The question here is which pressure brings the mean nearest-neighbour distance of TiNi2RuSi8 (P2/m) to 2.3201 Å within 0.0010 Å. It is answered with PBEsol calculations in CP2K. The choice is limited to 0, 2, 4 and 6 GPa, because runs were possible only at these settings.

Starting at 4 GPa gives a value of 2.3279 Å.

Up to this point the value was too high. It is known that pressure usually brings the atoms closer together, so the search moved to 6 GPa and obtained 2.3196 Å.

This meets the target within the tolerance, which ended the search.